The task is to pick out, from 11 crystals that contain aluminium, one with a minimum direct gap of 5.529 eV within 0.200 eV. The candidates are calculated singly with GLLB-SC in GPAW 26.7.0. Before these calculations, we relaxed all structures with PBEsol. Each candidate's mean atomic mass is known in advance, and the list is below.

| candidate | structure | mean atomic mass (u) |
|---|---|---|
| Al2GaInN4 | Pm | 36.8 |
| Al5BN6 | R3 | 19.1 |
| Al2O3 | C2/m | 20.4 |
| Al2CdS4 | spinel | 42.1 |
| BaZrAl2O6 | P2_1/m | 37.9 |
| GaAl3N4 | P3m1 | 25.8 |
| ScAlN2 | R3m | 25.0 |
| Li3Al2GaO6 | C2/m | 20.0 |
| Al6SbAs2P3 | C2 | 43.9 |
| Al4AsP3 | P-43m | 34.5 |
| Al5In3N8 | P3m1 | 37.0 |

Among crystals that contain aluminium, a higher mean atomic mass has mostly gone with a smaller minimum direct gap in earlier results, so that is our guide here.

We began with Al2GaInN4, whose minimum direct gap comes out at 2.979 eV. The value is too low, so we went for ScAlN2, which has a lower mean atomic mass of 25.0 u. It gives 5.657 eV. This is the one we were looking for, found after two runs.